# Finding the pressure that gives Cd6TeSe2S3 (P4/mmm) a chosen lattice parameter c

At which pressure does the lattice parameter c of Cd6TeSe2S3 (P4/mmm) reach 16.518 Å, within 0.030 Å? Calculations with PBE in VASP answer this. Runs can be made at 0, 2, 4, 6 and 8 GPa only.

The search starts at 4 GPa. This gives 16.774 Å. The last result was too high. In general, pressure usually shortens the lattice parameters. This led to 6 GPa as the next setting, with a result of 16.642 Å.

The last two runs define a straight line. It meets the target at about 7.9 GPa. The next run is at 8 GPa, the nearest setting. The result is 16.523 Å. This is within the tolerance, and the search ended.